## Sr2CrN3 (P-1): choosing the pressure to reach a given volume per atom

This section determines the pressure at which Sr2CrN3 (P-1) has a volume per atom of 15.002 Å³, to within 0.080 Å³, using r2SCAN calculations in VASP 6.6.1. Only a fixed set of settings could be run, namely 0, 3, 6 and 12 GPa.

The first run, at 6 GPa, gave 14.817 Å³. The last result was too low, and because pressure lowers the volume per atom, the following run used 0 GPa. It returned 15.663 Å³. Since the target falls between the values at 0 GPa and 6 GPa, the next run was at 3 GPa, between the two. The result was 15.207 Å³. This search found no suitable setting. For the neighbouring settings 3 GPa and 6 GPa, the results lie on either side of 15.002 Å³, each outside the tolerance. I take 6 GPa, at 14.817 Å³, as the closest, and linear interpolation suggests about 4.6 GPa.